Adjusting the strain along [0001] under uniaxial stress to reach a set uniaxial stress in Si3Sn (R3m)

The aim was to find the strain along [0001] under uniaxial stress for which Si3Sn (R3m) has a uniaxial stress of −4.01 GPa, to a tolerance of 0.40 GPa. Calculations were carried out with PBE in GPAW. Runs are available at -3, -1.5, +1.5 and +3 % and at no other settings.

An initial calculation at +1.5 % returned 2.05 GPa.

It is known that more stretching needs more tensile stress. With the current value too high, the search moved to −3 %, where the result was −4.24 GPa.

With this value inside the tolerance, the search was concluded.